Using PBE+D3 in SIESTA 5.4.2, we search for the strain along [001] under uniaxial stress at which the band gap of Al2SiO5 (Pnma) equals 5.04 eV within 0.01 eV. Structures come from an earlier relaxation with PBEsol. Calculations can be run at -1, 0, +1 and +2 % and at no other settings.

Starting at 0 % gives 5.07 eV. Too high. One point gives no direction, so the second run is at +2 %, giving 5.00 eV. By a straight line through the last two points, the target lies near +0.9 %. At +1 %, the closest available, the result is 5.04 eV. This is within tolerance of the target, so the search ends.